The search looks among 12 films that contain arsenic for one with an electron affinity of 3.360 eV, within 0.040 eV. Each candidate is calculated in turn with PBE in GPAW. The crystal structures had been relaxed with PBEsol before these calculations.

The following table shows the band gap for each candidate, taken from earlier calculations.

```
candidate,crystal structure,film,band gap (eV)
Ga3AsP2(11-20),P3m1,3.9 Å,1.77
Al2AsP(010),Pmc2_1,13.6 Å,1.34
AlGaInAs3(100),Imm2,8.2 Å,0.99
AlIn2Sb2As(010),Imm2,19.9 Å,0.42
BAsO4(100),I-4,4.5 Å,2.84
CdGeAsP(11-20),R3m,8.2 Å,0.47
AlGa4InAs2P4(010),Cm,11.9 Å,0.87
AlB3As2P2(010),Cm,3.4 Å,1.35
Al5As4P(100),I-4,17.8 Å,0.42
Mg5Si5Bi2As8(11-20),–,"10 Å, Bi at the surface",0.26
SrZn2SbAs(11-20),P3m1,4.3 Å,1.47
In4SbAsP2(010),Cm,4.3 Å,1.65
```

In films that contain arsenic, the band gap and the electron affinity mostly move in opposite directions, as earlier results show. Those with a larger band gap thus tend to have a smaller electron affinity. This guided the search.

1. AlGa4InAs2P4(010) is calculated first. Its electron affinity comes out as 4.261 eV.
2. This exceeds the target. In4SbAsP2(010) is chosen next, since its band gap of 1.65 eV is larger. The result is 3.373 eV.

This crystal is the one sought. The search needed two runs in total.